Search among crystals of space group R3 for a target minimum direct gap

The target is a minimum direct gap of 4.48 eV, within 0.10 eV. The candidates are 11 crystals of space group R3. Each run uses PBEsol in GPAW 26.7.0 on one candidate. A prior relaxation with PBE provided the structures for these calculations. The following table gives the mean atomic mass of each candidate, known beforehand.

| candidate | mean atomic mass (u) |
|---|---|
| YSc2AlO6 | 30 |
| ScIn3O6 | 49 |
| KNaBi2O6 | 58 |
| Li2NbBiO6 | 41 |
| Zn2CdS3 | 57 |
| Al2InP3 | 44 |
| NaLiTa2O6 | 49 |
| ZnCdSn2O6 | 51 |
| Al3GaO6 | 25 |
| YGa2InO6 | 44 |
| Li2NbPS6 | 33 |

Among crystals of space group R3, a higher mean atomic mass mostly goes with a smaller minimum direct gap. The search uses this to pick candidates. Candidate 1 is Li2NbBiO6, with a minimum direct gap of 1.57 eV. This result is too low. A crystal with a lower mean atomic mass is therefore next. This is Al3GaO6, with a mean atomic mass of 25 u. It gives 4.54 eV. This is within the tolerance. This crystal is the one sought.